Target: a Debye temperature of 565.83 K for ScInN2 (R-3m), within 4.00 K. The biaxial strain in the (10-10) plane is varied in PBEsol runs with Quantum ESPRESSO. Settings are limited to -2.4, -1.2, 0, +1.2 and +2.4 %.

A first run at 0 % yields 594.48 K. That is too high, and one run does not show which way to go, so a second run follows at +2.4 %: 553.79 K. A straight line through the last two runs reaches the target at about +1.7 %. The nearest available setting, +1.2 %, gives 574.78 K. The results for +1.2 % and +2.4 % lie on either side of the target 565.83 K, but neither is within tolerance. The closest is +1.2 % at 574.78 K. A straight line between the two results reaches the target at about +1.7 %.

All runs described above, in the order they were made:

```
strain (%)	elastic Debye temperature (K)
0	594.48
2.4	553.79
1.2	574.78
```